For BN (wurtzite), we search for the pressure that gives a phonon-limited electron mobility at 300 K of 2489 cm²/(V s) within 30 cm²/(V s). The calculations use PBEsol in Quantum ESPRESSO. The mobility also draws on other calculations: HSE06 bands from VASP, and GGA electron–phonon couplings from Quantum ESPRESSO. The available settings are 0, 2.5, 5, 7.5 and 10 GPa, and no others.

At 10 GPa, the first run yields 3148 cm²/(V s). A first result above the target at the outermost setting leaves only one direction open. The search therefore turns to 7.5 GPa and finds 2985 cm²/(V s). A straight line through the last two runs reaches the target at about −0.1 GPa. The nearest available setting is 0 GPa, and it gives 2493 cm²/(V s). This is close enough to the target of 2489 cm²/(V s), which ends the search after three runs.